The question is which of 12 crystals that contain caesium has a density of 5.11 g/cm³ within 0.06 g/cm³. To answer it, we calculate the density with SCAN in VASP 6.6.1, taking the candidates one by one.

The table below lists the mean atomic mass of every candidate, which is known in advance.

| candidate | structure | mean atomic mass (u) |
|---|---|---|
| CsGeI3 | cubic perovskite | 117.25 |
| Cs2SnCl6 | Fm-3m | 66.36 |
| CsO2 | I4/mmm | 54.97 |
| CsBr | rock salt | 106.41 |
| CsLiSe | P4/nmm | 72.94 |
| CsLuCdS3 | Cmcm | 86.08 |
| Cs2AgBiBr6 | Fm-3m | 106.21 |
| CsK | CsCl type | 86.00 |
| CsClO3 | R3m | 43.27 |
| CsLuCdSe3 | Cmcm | 109.53 |
| Cs2O | Pnma | 93.94 |
| CsGeBr3 | cubic perovskite | 89.05 |

Earlier results for crystals that contain caesium show that those with a higher mean atomic mass mostly have a higher density, and this guides our choice among the candidates.

1. The first candidate is CsClO3, and the calculation gives a density of 3.77 g/cm³.
2. To raise the result, a candidate with a higher mean atomic mass is selected: CsLiSe (72.94 u), giving 4.18 g/cm³.
3. Since the value is too low, the search turns to a higher mean atomic mass, choosing Cs2O (93.94 u). It gives 5.13 g/cm³.

With this result inside the tolerance, we have found the crystal we were looking for.